# Strain along [100] under uniaxial stress as a means of setting the band gap of Ga3AlAs4 (I-42m)

At what strain along [100] under uniaxial stress does the band gap of Ga3AlAs4 (I-42m) reach 1.49 eV, within 0.01 eV? We answer this with HSE06@PBE calculations in GPAW 26.7.0. Prior to these calculations, the structures were relaxed with PBEsol. Runs are limited to 0, +1, +2 and +3 %, and no intermediate settings are available.

We begin at +2 %, which gives 1.37 eV.

As the result is too low and the direction of change is not yet known, a second calculation follows at +3 %. It yields 1.30 eV.

The last two results define a straight line that meets the target at about +0.3 %. At 0 %, the nearest setting available, the value is 1.49 eV.

The result is within the tolerance of the target value, so no further runs are needed.